## Dependence of the volume per atom of Al2B3P5 (Cm) on share of P replaced by As

The task is to locate the share of P replaced by As for which the volume per atom of Al2B3P5 (Cm) equals 16.551 Å³, with a tolerance of 0.100 Å³. All runs use PET-MAD-S 1.6+D3(BJ) in UPET 0.3.1. Because the runs were restricted to 0, 40, 60, 80 and 100 %, intermediate settings are not considered here.

At 40 %, the initial calculation yields 15.340 Å³. Too low a value after one run leaves the direction open, so 0 % is tried next and gives 14.493 Å³. A linear estimate based on the last two results gives about 97 %. At 100 %, the nearest available setting, the value is 16.838 Å³. The last two runs, joined by a straight line, point to roughly 88 %. Since 80 % is the nearest setting available, it is calculated next and gives 16.323 Å³. The target 16.551 Å³ falls between the results for 80 % and 100 %, which are adjacent settings. Both miss the tolerance. Closest: 80 %, at 16.323 Å³. A straight line between the two results crosses the target near 89 %.